At what pressure does the transverse speed of sound of ZnSe (zinc blende) reach 2.289 km/s, within 0.010 km/s? Calculations with PBEsol in VASP 6.6.1 are used to answer this. Calculations are available at the following settings only: 0, 1, 2 and 3 GPa.

The initial run is made at 0 GPa and gives 2.321 km/s. At the extreme setting used first, the value was too high. This leaves only the settings on one side to be tried. The run at 1 GPa gives 2.309 km/s.

Linear estimation from the last two runs suggests 2.7 GPa. Taking the nearest available setting, 3 GPa, one obtains 2.241 km/s. From the last two runs, a linear estimate puts the target at about 1.6 GPa. At 2 GPa, the nearest setting to this, the result is 2.261 km/s. The search ends without a setting within the tolerance. Neighbouring settings 1 GPa and 2 GPa give results on either side of 2.289 km/s. Of these, 1 GPa is closer, with 2.309 km/s. Interpolating linearly places the target at about 1.4 GPa.